Finding the biaxial strain in the (0001) plane that gives TaWSeS3 (P3m1) a target mean nearest-neighbour distance

Calculations with PBE+D3(BJ) in VASP are used to find out at which biaxial strain in the (0001) plane the mean nearest-neighbour distance of TaWSeS3 (P3m1) equals 2.4652 Å, to within 0.0005 Å. Runs are available only at the following settings: -0.5, 0, +0.5 and +1 %.

Starting at 0 %, the calculation returns 2.4577 Å.

A result that is too low can be corrected with a known relation, namely that stretching a crystal usually moves its atoms apart. Following it, the search continues at +1 %, which gives 2.4649 Å.

That is close enough to the target of 2.4652 Å, and the search stops after two runs.